## Finding the right shear strain between [11-20] and [0001] for a chosen mean nearest-neighbour distance in MnCuTe2 (P-3m1)

The goal is a mean nearest-neighbour distance of 2.7575 Å for MnCuTe2 (P-3m1), give or take 0.0030 Å. The question is what shear strain between [11-20] and [0001] gets there. We use PBE calculations in VASP 6.6.1 to find out. Runs were possible at a fixed set of settings only. These were 0, +1.5, +3 and +4.5 %.

The first run is at +3 %. It gives 2.7752 Å.
That is too high. One run does not show which way to go, so we try +1.5 %. It gives 2.7926 Å.
A linear estimate puts the target at roughly +4.5 %. We try +4.5 %, the nearest setting, and get 2.7579 Å.
The value is within the tolerance. No further runs are needed.

For reference, the table shows each run from the search above, in the order they were made.

| strain (%) | mean nearest-neighbour distance (Å) |
|---|---|
| 3 | 2.7752 |
| 1.5 | 2.7926 |
| 4.5 | 2.7579 |